**Search among crystals that contain scandium for a target volume per atom**

This search covers 10 crystals that contain scandium. The target is a volume per atom of 13.67 Å³, within 0.40 Å³, calculated with SevenNet-l3i5+D3(BJ) in SevenNet 0.13.0 for one candidate at a time.

The following table lists the mean atomic mass of each candidate, which is already known.

| candidate | mean atomic mass (u) |
|---|---|
| YScSi2O7 (C2) | 27.46 |
| LuYSc2O6 (R32) | 44.98 |
| YSc2AlO6 (P-6m2) | 30.18 |
| La2ScAlSe6 (P4/mmm) | 82.36 |
| ScInN2 (P4/mmm) | 46.95 |
| ScBiO3 (cubic perovskite) | 60.39 |
| ScAgSe2 (R3m) | 77.69 |
| ScAgO2 (R3m) | 46.21 |
| ScAgS2 (R3m) | 54.24 |
| ScZnTlO4 (R3m) | 54.10 |

Previous calculations on crystals that contain scandium show a tendency for the volume per atom to be larger when the mean atomic mass is higher, and this informs the selection.

The first candidate is ScAgS2, whose volume per atom comes out as 20.30 Å³.

Since the result is too high, YSc2AlO6 is chosen next for its lower mean atomic mass of 30.18 u. The result is 12.36 Å³.

Since the result is too low, LuYSc2O6 is chosen next for its higher mean atomic mass of 44.98 u. The result is 12.37 Å³.

As the value is below the target, ScInN2 is tried next, having a higher mean atomic mass (46.95 u). It yields 12.00 Å³.

The result for ScInN2 moved away from the target, contrary to the rule of thumb. The mean atomic mass therefore does not decide the matter alone. The search continues. As the value is below the target, ScZnTlO4 is tried next, having a higher mean atomic mass (54.10 u). It yields 13.45 Å³.

This matches the target of 13.67 Å³ within the tolerance, so the search is complete.